The question here is which of 9 crystals of space group Amm2 has an effective electron mass of 0.20 mₑ, within 0.02 mₑ. The effective electron mass is calculated one candidate at a time with r2SCAN in VASP.

The band gap of each candidate is already known from earlier calculations and is listed in the table below.

| candidate | band gap (eV) |
|---|---|
| CsPbIBr2 | 1.79 |
| LuHfAlO5 | 4.00 |
| CsGeIBr2 | 1.03 |
| SnP2H5CI3 | 1.26 |
| GaInAs2 | 0.32 |
| KZr2AlO6 | 3.63 |
| MgCdS2O8 | 4.59 |
| Ga4As3P | 1.21 |
| Ag2PtI3Br | 0.54 |

The choice of candidates was guided by a trend seen in earlier results for crystals of space group Amm2: those with a larger band gap mostly have a larger effective electron mass. GaInAs2 is calculated first, with a result of 0.02 mₑ. Since the result is below the target, a crystal with a larger band gap is chosen next. This is CsPbIBr2, whose band gap is 1.79 eV, and it gives 0.19 mₑ. This result is close enough to the target of 0.20 mₑ, so the search ends with this crystal after two runs.